## A target shear modulus among crystals that contain nickel

Which of 11 crystals that contain nickel reaches a shear modulus of 27.57 GPa, within 2.00 GPa? We answer by computing candidates in turn with SevenNet-0 in SevenNet 0.13.0.

Known values of the formation energy, from earlier calculations, are listed for each candidate in the table.

| candidate | structure | formation energy (eV/atom) |
|---|---|---|
| Fe5Ni3 | Cmmm | -0.03 |
| MnNi5CuPt | Pmmm | -0.02 |
| CoNi2Sn6 | P-3m1 | -0.16 |
| VNiSi | half-Heusler | -0.34 |
| CoNi2IrSi8 | Cm | -0.43 |
| Al4CoNiPt2 | Pm | -0.76 |
| FeCoNi2Si8 | Cm | -0.43 |
| Co3NiIr2 | C2/m | 0.04 |
| NiAgIr2 | P4mm | 0.23 |
| VNiPt | Imm2 | -0.44 |
| NiPdSiGe | Pmc2_1 | -0.46 |

Earlier results for crystals that contain nickel show that a higher formation energy mostly goes with a higher shear modulus. This trend guides the choice of candidates. The first candidate is NiPdSiGe. Its shear modulus comes out as 31.95 GPa. Since the value is above the target, we try Al4CoNiPt2, with a lower formation energy of -0.76 eV/atom. This gives 28.90 GPa. It matches 27.57 GPa within the tolerance. The search ends after two runs.